The aim is to find, among 13 crystals of space group P3m1 that contain germanium, a crystal whose density is 9.488 g/cm³ within 0.200 g/cm³. Each candidate is calculated in turn with PET-OMat-S in UPET. The mean atomic mass of each candidate is already known:

| candidate | mean atomic mass (u) |
|---|---|
| Si3Ge5 | 55.9 |
| Pd2Ir2SiGe | 116.3 |
| GeSn6C5 | 70.4 |
| CdGePN | 57.5 |
| Co3Ni5Si2Ge2 | 56.0 |
| Si3Ge13 | 64.3 |
| V3Pd3Pt2Ge2 | 100.8 |
| Co7SiGe | 57.0 |
| SiGeSn2 | 84.5 |
| La2InAu2Ge | 143.2 |
| Si6Ge7Pb2C | 69.0 |
| ZrSi2GeO8 | 29.0 |
| Ge4SnPb | 102.7 |

For crystals of space group P3m1 that contain germanium, earlier results show that the density is mostly higher when the mean atomic mass is higher, so the next candidate is chosen with that in mind. The first candidate is Ge4SnPb, and its density comes out as 5.847 g/cm³. That lies below the target. Choosing a higher mean atomic mass leads to La2InAu2Ge, at 143.2 u, which gives 9.386 g/cm³. This crystal is the one that was looked for, so the search ends here.